For CaSn2PbO6 (Pmm2), the minimum direct gap depends on the pressure. The aim is a minimum direct gap of 2.869 eV, within 0.050 eV. We calculate it with LDA in GPAW. The geometries were not relaxed with the same method. They had been relaxed with r2SCAN in advance. Only the settings 0, 3, 6 and 12 GPa can be computed. Values between them are not available.

The first setting is 0 GPa. It gives 1.915 eV. The value from the first run is too low. That run used the outermost setting, so nothing lies further in that direction. We therefore turn to 3 GPa, and obtain 2.189 eV.

The last two runs define a straight line. It meets the target at roughly 10.4 GPa. The closest setting available is 12 GPa, with a result of 2.862 eV. This is within the tolerance. No further run is needed.